The question to be answered is at which strain along the line at right angles to a shortest lattice vector under uniaxial stress the electron affinity of InS (single layer) reaches 4.47 eV, within 0.01 eV. It is answered by calculations with r2SCAN in VASP. The crystal structures had been relaxed with PBE before these calculations were made. Only a limited set of settings is available for the calculations, namely -1.5, -0.75, 0, +0.75 and +1.5 %.

A starting value of 4.53 eV is obtained at 0 %. This is too high, and from a single run the direction of the next step cannot be known. A second run is therefore made at −1.5 %, giving 4.47 eV. This is within the tolerance, and the search is ended.